Task: find the number of layers that brings the mean nearest-neighbour distance of PbSnS2 (Amm2) to 2.6738 Å (tolerance 0.0010 Å). Method: rVV10, program: the unnamed code. Runs can be carried out at 1, 2, 3 and 5 layers and at no other setting.

The search begins at 5 layers, where the value is 2.6807 Å.

The first run, made at the end of the available range, gave too high a value. This leaves the settings on one side only. Of these, 2 layers is next, and it yields 2.6700 Å.

Target bracketed by 2 layers and 5 layers. Next run at 3 layers: 2.6737 Å.

The deviation from the target 2.6738 Å is within the tolerance. The search ends here.